The question here is at which pressure the maximum zone-centre phonon frequency without LO shift of Li5NCl2 (R-3m) reaches 732.9 cm⁻¹, to within 8.0 cm⁻¹. We answer it with PET-MAD-S 1.6+D3(BJ) calculations in UPET 0.3.1. Only the settings 0, 3, 6 and 12 GPa are available for runs.

Starting at 3 GPa, the result is 750.7 cm⁻¹. Too high, then, and with one run there is no telling which direction helps. A run at 0 GPa follows and yields 711.7 cm⁻¹. The search ends without a match. 0 GPa and 3 GPa are adjacent settings whose results bracket 732.9 cm⁻¹, yet both fall outside the tolerance. 3 GPa comes closest, giving 750.7 cm⁻¹. Interpolating linearly between them puts the target at roughly 1.6 GPa.